## Search over strain along [0001] under uniaxial stress for a target mean nearest-neighbour distance of InP (wurtzite)

Task: find the strain along [0001] under uniaxial stress at which InP (wurtzite) has a mean nearest-neighbour distance of 2.552 Å ± 0.001 Å, using r2SCAN in the unnamed code. Calculations are limited to the settings -1, 0, +1 and +2 %.

The first run, at 0 %, gives 2.556 Å.

The current result is too high. Because stretching a crystal usually moves its atoms apart, the step goes to -1 %. It gives 2.552 Å.

The result is close enough to 2.552 Å, and the search ends here.